Among 15 crystals of space group P3m1, the one with a volume per atom of 8.57 Å³, within 0.80 Å³, was sought by calculating one candidate after another with PET-OMAD-S+D3(BJ) in UPET. Known values of the mean atomic mass for all candidates are collected in the following table.

```
candidate    mean atomic mass (u)
Ga2InAs2P                    72.5
MgCd5Te6                    112.7
Hg3Te2Se                    156.0
Hg3TeS2                     132.2
MgZnO2                       30.4
ScGaP2                       44.2
MgSiN2                       20.1
Zn5HgTe3Se3                  95.6
WSeS                         98.3
Mg2ZnCdS4                    44.3
AlBN2                        16.5
MoSeS                        69.0
ScGaAs2                      66.1
MgZn5Te3Se3                  80.9
MgGePN                       35.5
```

The choice of candidates was guided by a trend seen earlier for crystals of space group P3m1: where the mean atomic mass is higher, the volume per atom is mostly larger as well.

1. For MgCd5Te6, the first candidate, the calculated volume per atom is 32.82 Å³.
2. Being too high, the result leads to AlBN2, a candidate with a lower mean atomic mass of 16.5 u. Its calculation gives 8.10 Å³.

This is the crystal that was sought, and the search ends here.